# Hunting through crystals of two elements for a target minimum direct gap

I had 10 crystals of two elements and wanted one with a minimum direct gap of 0.888 eV, give or take 0.200 eV. Using revPBE in Quantum ESPRESSO, I calculated the minimum direct gap for one candidate after another. For each candidate, the mean nearest-neighbour distance is known from earlier calculations. Here are the values.

```
candidate	structure	mean nearest-neighbour distance (Å)
TiO2	P3_221	1.83
SiC	wurtzite	1.89
GeO2	P3_221	1.77
MoN2	P6_3/mmc	1.62
SiGe	P-6m2	2.43
SiO2	P2_13	1.62
SiO2	P6_222	1.63
AlSb	wurtzite	2.70
SiO2	P4_12_12	1.63
RuS2	Pa-3	2.27
```

In earlier results for crystals of two elements, a larger mean nearest-neighbour distance is mostly paired with a smaller minimum direct gap. I used that pattern to decide which candidate to try. I began with TiO2 and got 3.416 eV. The value is too high, so the next candidate has a larger mean nearest-neighbour distance: RuS2, at 2.27 Å, giving 0.830 eV. That value is what I was looking for, so the search ends with this crystal.